Among 12 crystals that contain bromine, we want the one whose mean nearest-neighbour distance lies within 0.050 Å of 2.823 Å. We calculate the mean nearest-neighbour distance for one candidate at a time with LAK, using VASP.

Each candidate's mean atomic mass is known beforehand and appears in the table below.

```json
[
  {"candidate": "LiBr (rock salt)", "mean atomic mass (u)": 43.4},
  {"candidate": "RbBr (CsCl type)", "mean atomic mass (u)": 82.7},
  {"candidate": "K2SnBr6 (P4/mnc)", "mean atomic mass (u)": 75.1},
  {"candidate": "Cs2AgSbBr6 (Fm-3m)", "mean atomic mass (u)": 97.5},
  {"candidate": "BaPbPBr (Pmm2)", "mean atomic mass (u)": 113.9},
  {"candidate": "TlHgBr3 (cubic perovskite)", "mean atomic mass (u)": 128.9},
  {"candidate": "Li4BrN (R-3m)", "mean atomic mass (u)": 20.3},
  {"candidate": "Rb2SnBr6 (Fm-3m)", "mean atomic mass (u)": 85.5},
  {"candidate": "CsSrBr2Cl (Pm)", "mean atomic mass (u)": 83.2},
  {"candidate": "CsSrBr3 (Pnma)", "mean atomic mass (u)": 92.0},
  {"candidate": "LiBrO3 (R3m)", "mean atomic mass (u)": 27.0},
  {"candidate": "CsBrO3 (R3m)", "mean atomic mass (u)": 52.2}
]
```

For crystals that contain bromine, previous results indicate that the mean nearest-neighbour distance mostly rises with the mean atomic mass: a higher mean atomic mass tends to mean a larger mean nearest-neighbour distance. The choice of candidate follows this trend.

The first candidate is Rb2SnBr6, and its mean nearest-neighbour distance comes out at 2.892 Å. Since the value is too high, the next choice is RbBr, whose mean atomic mass of 82.7 u is lower. It yields 3.566 Å. RbBr did not follow the rule of thumb and moved the result away from the target. We continue, keeping in mind that mean atomic mass is not the whole story. To bring the value down toward the target, we try a lower mean atomic mass. LiBr, at 43.4 u, gives 2.749 Å. The last two results, joined by a straight line, indicate a mean atomic mass of about 47.0 u. The next candidate is therefore CsBrO3, whose mean atomic mass of 52.2 u is closest, and the calculation gives 1.978 Å. The rule of thumb failed for CsBrO3, whose result moved away from the target. Mean atomic mass is only part of the picture, and the search goes on. Since the value is too low, the next choice is K2SnBr6, whose mean atomic mass of 75.1 u is higher. It yields 2.811 Å. This is close enough to the target, and the search among the candidates ends here after five runs.